Question: which of the 10 crystals that contain platinum has an elastic constant C11 of 303.93 GPa, within 7.00 GPa? The elastic constant C11 is calculated with MACE-MPA-0 in MACE, one candidate at a time.

Volume per atom of the candidates, from earlier calculations:

| candidate | volume per atom (Å³) |
|---|---|
| CoPtRu2Si8 (P4mm) | 14.78 |
| CoNi9Pt2 (P4/mmm) | 11.81 |
| TiCuPtMo9 (P4mm) | 15.55 |
| FeCoNiPt (P4mm) | 12.81 |
| FeCo2Pt (P4/mmm) | 12.63 |
| NiCuPt (P3m1) | 13.11 |
| Al3Pt (Cu3Au type) | 14.75 |
| PtBi (NiAs type) | 23.63 |
| Ni4PtSi3 (R3) | 12.10 |
| Mn2PdPt (F-43m) | 15.06 |

Earlier results for crystals that contain platinum show that those with a larger volume per atom mostly have a lower elastic constant C11. This guides the choice among the candidates. First candidate: TiCuPtMo9, with an elastic constant C11 of 183.85 GPa. Too low, so a crystal with a smaller volume per atom is next: CoNi9Pt2, with volume per atom 11.81 Å³. It gives 304.30 GPa. The target is 303.93 GPa, and this crystal meets it. Total: two runs.